This search covers 9 crystals of three elements. The aim is an elastic constant C13 of 98.91 GPa, within 3.00 GPa, calculated with PBEsol in the unnamed plane-wave code, one crystal after another. Earlier calculations supply the mean nearest-neighbour distance of the candidates. They appear in the following table.

| candidate | structure | mean nearest-neighbour distance (Å) |
|---|---|---|
| LiGaO2 | P4_12_12 | 1.8619 |
| LaAl2N3 | P-3m1 | 2.1679 |
| LaSc2N3 | P-3m1 | 2.3303 |
| Cd4HgTe5 | I-4 | 2.8100 |
| Sc3AlN4 | R-3m | 2.1737 |
| Hg5Te4Se | R3m | 2.7686 |
| SrAgAs | P4_2/mmc | 2.6436 |
| LiBiO2 | R-3m | 2.3565 |
| TiPtMo2 | P4_2/mmc | 2.5456 |

The choice follows a trend from earlier results: in crystals of three elements, the mean nearest-neighbour distance and elastic constant C13 mostly move in opposite directions, so a larger mean nearest-neighbour distance points to a lower elastic constant C13. SrAgAs goes first, with an elastic constant C13 of 20.08 GPa. We need a higher value and turn to LaAl2N3, with a smaller mean nearest-neighbour distance of 2.1679 Å. It returns 108.42 GPa. From the last two results, a straight line places the target at a mean nearest-neighbour distance of about 2.2191 Å. Sc3AlN4, with 2.1737 Å, lies closest and yields 98.08 GPa. The result meets the target of 98.91 GPa, so this crystal is the answer.